The task is to find the biaxial strain in the (100) plane that brings the strain normal to the plane of ZrHfTi2O8 (C222) to 1.17 % within 0.20 %. I use r2SCAN in VASP 6.6.1 for each run. The settings available to me are -2, -1, +1 and +2 %, and nothing in between.

A first run at +1 % yields −1.17 %. So far the value is too low. From physics, a crystal that is stretched in a plane usually gets thinner across it. I therefore continue with −1 %, and the result is 1.17 %. That is close enough to the target of 1.17 %, and I stop.